Sought: a crystal among 12 crystals that contain sulfur with a mean nearest-neighbour distance of 2.61 Å, to within 0.02 Å. Calculations use LDA in VASP, one candidate after another. The mean atomic mass of each candidate is already known:

| candidate | structure | mean atomic mass (u) |
|---|---|---|
| HfSnS3 | Pnma | 78.7 |
| Pt3GeS4 | Pmmm | 98.3 |
| ZrSeS | P-6m2 | 67.4 |
| Cd5Te4S | R3m | 110.5 |
| Sn4Se3S5 | R3m | 72.7 |
| Sb4Te3S3 | Immm | 96.6 |
| MoS2 | R-3m | 53.4 |
| Mg3ZnCd4S8 | Pm | 52.8 |
| WSeS | P6_3mc | 98.3 |
| Sn5Te2S3 | I4/mmm | 94.5 |
| PbS | NiAs type | 119.6 |
| NaAg2PS4 | P-42_1m | 49.7 |

The choice rests on earlier results for crystals that contain sulfur, in which a higher mean atomic mass mostly comes with a larger mean nearest-neighbour distance.

The first candidate is Sn5Te2S3, and its mean nearest-neighbour distance comes out as 2.82 Å.

Too high, so the search moves to a lower mean atomic mass. Sn4Se3S5, at 72.7 u, gives 2.59 Å.

This crystal meets the target within the tolerance, which ends the search.